Finding the thickness of a film with (110) faces at which Ti2N2O (Cmc2_1) reaches a target minimum direct gap

The question is at which thickness of a film with (110) faces the minimum direct gap of Ti2N2O (Cmc2_1) reaches 2.10 eV, within 0.01 eV. This can be answered with calculations using PBEsol in VASP. The set of settings is fixed at 5.1, 10.3, 15.4 and 20.5 Å, and runs outside that set are not possible.

A first run at 15.4 Å comes out at 2.15 eV.

The value is above the target. With only one point the direction is unknown, so I tried 20.5 Å next, which gives 2.10 eV. That is within tolerance of the target, so the search stops here.